# Volume per atom of Cd3HgTe4 (P-43m) as a function of biaxial strain in the (001) plane

LDA calculations in VASP locate the biaxial strain in the (001) plane that gives Cd3HgTe4 (P-43m) a volume per atom of 33.586 Å³, within 0.030 Å³. The setup permits calculations at -1, 0, +1 and +2 % and at no other settings.

We start at 0 % and obtain 33.232 Å³. The current result is too low, and stretching a crystal usually gives it more volume. The search therefore tries +1 % next and obtains 33.429 Å³. From the last two runs, a linear estimate gives about +1.8 %. The closest setting is +2 %, and it gives 33.603 Å³. That meets the target of 33.586 Å³ within the tolerance, and the search stops.